A search was made among 10 crystals that contain aluminium for a minimum direct gap of 2.206 eV, within 0.200 eV, with each candidate calculated in turn using revPBE in Quantum ESPRESSO 7.5. Structural relaxation had been carried out separately, with PBEsol, prior to these calculations. For all candidates, the mean atomic mass was available beforehand. The values are listed below.

```
candidate	structure	mean atomic mass (u)
Al2GaAs2P	P3m1	50.8
Al3Sb2P	I-4m2	59.2
BaAlBO3F2	P-62c	32.6
AlGaB2N4	P3m1	21.8
NaLiAl2O4	C2/m	18.5
BaHfAl2O6	R32	46.6
AlIn3P4	R3m	61.9
AlCuO2	P6_3/mmc	30.6
YScAl2N4	Pmm2	30.5
Y2Al3N5	R-3m	32.9
```

Earlier work on crystals that contain aluminium had shown a general tendency for a higher mean atomic mass to accompany a smaller minimum direct gap, and the search followed this tendency. For Al3Sb2P, the first candidate, the calculated minimum direct gap was 0.894 eV. Being too low, the result led to the choice of Al2GaAs2P, a crystal with a lower mean atomic mass of 50.8 u, which yielded 1.530 eV. A linear estimate based on the last two results gave a mean atomic mass of about 41.9 u. The candidate BaHfAl2O6, with 46.6 u, was closest and resulted in 3.455 eV. After three runs, the search was closed without a result. The rule that guided it, applied to the values already obtained, called for a mean atomic mass between 46.6 u and 50.8 u. No candidate that remained untried fell within these bounds, and the nearest value found was 1.530 eV, for Al2GaAs2P.